**The pressure at which AgI (zinc blende) reaches a target shortest interatomic distance**

The question here is which pressure sets the shortest interatomic distance of AgI (zinc blende) to 2.592 Å, within 0.030 Å, and we answer it with PBE calculations in the unnamed code. The available settings are -2, -1, 0, 1.8, 4.2, 9, 18, 30, 45 and 60 GPa, and no others.

The search begins at -2 GPa, where the result is 2.968 Å.

The current result is too high. It is known that pressure usually brings the atoms closer together. The search accordingly steps to 1.8 GPa, where the value becomes 2.814 Å.

Drawing a straight line through the last two results, we expect the target at about 7.3 GPa. The nearest setting, 9 GPa, yields 2.683 Å.

A straight line through the last two runs reaches the target at about 14.0 GPa. The nearest available setting is 18 GPa, and it gives 2.592 Å.

With this value inside the tolerance, no further run is needed.